### Finding the biaxial strain in the (001) plane at which Mg2SiO4 (spinel) reaches a chosen band gap

Using CP2K with PBE, several runs were made to find the biaxial strain in the (001) plane at which Mg2SiO4 (spinel) has a band gap of 4.8 eV, allowing a difference of 0.1 eV. For the relaxation of the crystal structures, PBEsol was used, a different method from the one behind these values. It should be kept in mind that runs are possible only at -1.6, -0.8, 0, +0.8 and +1.6 %.

At -1.6 %, the first calculation gives 5.3 eV.
Since the first result was too high and it came from the setting at the very end of the range, the search had to move in the only direction left. This led to -0.8 %, which gave 5.2 eV.
Drawing a straight line through the last two results puts the target at about +2.40 %. The closest available setting is +1.6 %, and there the value is 4.8 eV.
With this value inside the tolerance, the search is finished.